## Target in-plane stress of Nb7Co6 (R-3m): determination of the biaxial strain in the (0001) plane

Calculations with PET-OMat-S in UPET 0.3.1 determine the biaxial strain in the (0001) plane at which the in-plane stress of Nb7Co6 (R-3m) comes to -3.7 GPa, within 0.5 GPa. The accessible settings are limited to -1.5, -0.75, +0.75 and +1.5 %.

Starting at +1.5 % gives 4.3 GPa. The current value is too high. It is known that more stretching needs more tensile stress, so the search moves to +0.75 % and obtains 2.2 GPa.

A linear estimate from the last two runs puts the target near -1.36 %. The closest setting available is -1.5 %, which gives -4.8 GPa. The results at -1.5 % and +0.75 % bracket the target. A run at -0.75 %, between them, gives -2.3 GPa. No setting meets the tolerance. The target -3.7 GPa lies between the results for -1.5 % and -0.75 %, but neither is close enough. The nearest is -1.5 %, with -4.8 GPa. Linear interpolation reaches the target at about -1.17 %.